It is to be determined at which pressure the lattice parameter c of CoSe (NiAs type) is 5.068 Å, with a tolerance of 0.004 Å. PBEsol calculations in VASP 6.6.1 are used for this. The choice of setting is confined to 0, 2, 4 and 8 GPa, as runs cannot be performed anywhere else.

A first run was made at 0 GPa, giving 5.104 Å. With the value so far being too high, the search is moved towards 4 GPa, because pressure usually shortens the lattice parameters. This run gives 5.065 Å. The tolerance is met, so the search is ended here.